Among 13 crystals of three elements, which one reaches a mean nearest-neighbour distance of 2.844 Å, to within 0.050 Å? Candidates are calculated one by one with revPBE+D3 in SIESTA. For all candidates the mean atomic mass is known in advance:

```
candidate         mean atomic mass (u)
Zn3CdTe4 (Pm)                      102
ZnHg3Se4 (P-43m)                   123
Ga4GeO8 (C2/m)                      37
Ga7As2P5 (R3m)                      57
GaIn3Sb4 (P-43m)                   113
Al5SbP4 (I-4)                       38
GaInN2 (R3m)                        53
GaAlN2 (R-3m)                       31
CaZnO2 (P3m1)                       34
AlB3N4 (Imm2)                       14
ZnPbTe2 (P-4m2)                    132
Li2CO3 (P6_3/m)                     12
In4GeO8 (C2/m)                      51
```

Earlier results for crystals of three elements show that those with a higher mean atomic mass mostly have a larger mean nearest-neighbour distance. This guides the choice of the next candidate. The calculation for CaZnO2, the first candidate, gives 2.052 Å. The value falls short, so I move to GaIn3Sb4, where the mean atomic mass is higher (113 u). It gives 2.770 Å. A straight line through the last two results puts the target at a mean atomic mass of about 121 u. Of those left, ZnHg3Se4 comes nearest (123 u). It gives 2.518 Å. ZnHg3Se4 does not follow the rule of thumb: its result moved away from the target. So mean atomic mass is not the whole story. The search goes on. Since the value is too low, a higher mean atomic mass is needed. ZnPbTe2 has 132 u and gives 2.819 Å. This is the crystal that was looked for, so the search ends here.